Pressure as a control on the lattice parameter c of KLiBi2O6 (R32)

We ask at which pressure the lattice parameter c of KLiBi2O6 (R32) reaches 13.68 Å, within 0.03 Å, and answer this with calculations using PET-OMAD-S in UPET 0.3.1. Runs are available at 0, 3, 6, 9 and 12 GPa and at no other settings.

A first run at 0 GPa returns 14.28 Å. The current result is too high, and pressure usually shortens the lattice parameters. The next run therefore uses 6 GPa and yields 13.96 Å. From the last two runs, a linear estimate gives about 11.3 GPa. The nearest setting we can use is 12 GPa, which yields 13.70 Å. With this result inside the tolerance, the search concludes.